Among 11 crystals of space group C2/m, which one has a formation energy of −1.7846 eV/atom to within 0.0900 eV/atom? I find out by calculating candidates one by one with r2SCAN, in VASP 6.6.1.

The mean atomic mass of each candidate is already known and is listed below.

```json
[
  {"candidate": "Mg6CdHgF16", "mean atomic mass (u)": 31.8},
  {"candidate": "Ca2AgO3", "mean atomic mass (u)": 39.3},
  {"candidate": "In2Pd3Bi2", "mean atomic mass (u)": 138.1},
  {"candidate": "Mg3SnPb2Se6", "mean atomic mass (u)": 90.0},
  {"candidate": "Cd3Se2S", "mean atomic mass (u)": 87.9},
  {"candidate": "Sc2Sn2O7", "mean atomic mass (u)": 39.9},
  {"candidate": "BaSr2Ca15", "mean atomic mass (u)": 50.8},
  {"candidate": "Zr2HfVN4", "mean atomic mass (u)": 58.5},
  {"candidate": "ScIn2Cu3O6", "mean atomic mass (u)": 46.8},
  {"candidate": "TiTa5C6", "mean atomic mass (u)": 85.4},
  {"candidate": "TiNb4N5", "mean atomic mass (u)": 49.0}
]
```

Earlier results for crystals of space group C2/m show that those with a higher mean atomic mass mostly have a higher formation energy, and I use this to guide the choice. Beginning with TiNb4N5, I get −1.3455 eV/atom. The value exceeds the target. Next comes Mg6CdHgF16, with a lower mean atomic mass of 31.8 u, and it gives −3.3783 eV/atom. From the last two results, a straight line points to a mean atomic mass of about 45.3 u. I take ScIn2Cu3O6, whose mean atomic mass of 46.8 u is the closest remaining, and get −1.7562 eV/atom. This crystal fits −1.7846 eV/atom, and it ends the search after three runs.